## Finding the biaxial strain in the (0001) plane that gives AlGaO3 (R3c) a chosen minimum direct gap

The task is to find the biaxial strain in the (0001) plane at which AlGaO3 (R3c) has a minimum direct gap of 4.090 eV, within 0.020 eV, using PBEsol in Quantum ESPRESSO. The choice is limited to -1.5, -0.75, 0, +0.75 and +1.5 %, since runs are possible only there.

At 0 %, the first run gives 4.003 eV. Too low, but a single run gives no direction. A second run at +1.5 % gives 3.720 eV. By a straight line through the last two points the target lies at about −0.46 %. The run at −0.75 %, nearest to it, gives 4.096 eV. That lies close enough to the target of 4.090 eV, and the search stops here.